# Finding the pressure that gives Pt2Si (I4/mmm) a wanted bulk modulus

We want the bulk modulus of Pt2Si (I4/mmm) to be 267 GPa, within 2 GPa, and vary the pressure to get there. The calculations use PBEsol in VASP. The calculations are limited to 0, 2.5, 5 and 7.5 GPa, and no other settings are possible.

At 0 GPa the result is 231 GPa. First run: extreme setting, value too low. Only the settings on one side remain, so 2.5 GPa comes next. Result: 243 GPa.

The linear estimate from the last two runs is about 7.5 GPa. The nearest setting that can be used is 7.5 GPa. It gives 268 GPa. The result falls within the tolerance. No further runs are needed.